## Finding the share of Te replaced by S that gives ZnCd2Te3 (C2) a chosen mean nearest-neighbour distance

Using LDA in SIESTA, we search for the share of Te replaced by S at which the mean nearest-neighbour distance of ZnCd2Te3 (C2) equals 2.413 Å, give or take 0.010 Å. Calculations are available only at 0, 16.7, 50, 83.3 and 100 %, so the answer has to be one of these settings.

We begin at 0 % and obtain 2.689 Å. The first run used a setting at the end of the available range, and its result was too high. Only settings on one side therefore remain, and the next to try is 50 %, which gives 2.492 Å.

Drawing a straight line through the last two results, we expect the target near 70 %. We therefore run at 83.3 %, the closest available setting, and obtain 2.418 Å. This lies within the tolerance, so 2.413 Å counts as reached after three runs in total.